How to tune the band gap of Cd2SiGeO6 (R3) through the strain along [0001] under uniaxial stress

Here we search for the strain along [0001] under uniaxial stress that gives Cd2SiGeO6 (R3) a band gap of 1.93 eV, to within 0.01 eV. The calculations are done with LDA, using VASP. These calculations did not relax the structures themselves. The structures had already been relaxed with r2SCAN. Before we look for an answer, keep in mind that calculations can only be run at a fixed set of settings, namely 0, +0.8, +1.6 and +2.4 %.

As a starting point we choose 0 %, and the calculation gives 2.06 eV.
A value that is too high at an extreme setting narrows the search a good deal: only the settings on one side are left. Following this, we move on to +0.8 %. The calculation gives 2.00 eV.
A linear estimate from the last two runs puts the target at about +1.73 %. The nearest setting we can use is +1.6 %, which gives 1.93 eV.
That result lies within the tolerance, and we can stop here. The search took three runs.